Finding the pressure that gives Sb (R-3m) a chosen lattice parameter a

This section records a search for the pressure at which the lattice parameter a of Sb (R-3m) equals 4.276 Å to within 0.004 Å. All runs used PBE+D3(BJ) in CP2K. Calculations are possible at 0, 1.5, 3 and 4.5 GPa only, and at no other setting.

The first run, at 0 GPa, gives 4.338 Å. So far the value is too high. Since pressure usually shortens the lattice parameters, I moved to 1.5 GPa, which gives 4.307 Å. The linear estimate from the last two runs is about 3.0 GPa. I used 3 GPa, the nearest setting available, and it gives 4.279 Å. That result lies close enough to the target of 4.276 Å, and the search stops after three runs.

For reference, I give every run in the table below, in the order of calculation.

| pressure (GPa) | a (Å) |
|---|---|
| 0 | 4.338 |
| 1.5 | 4.307 |
| 3 | 4.279 |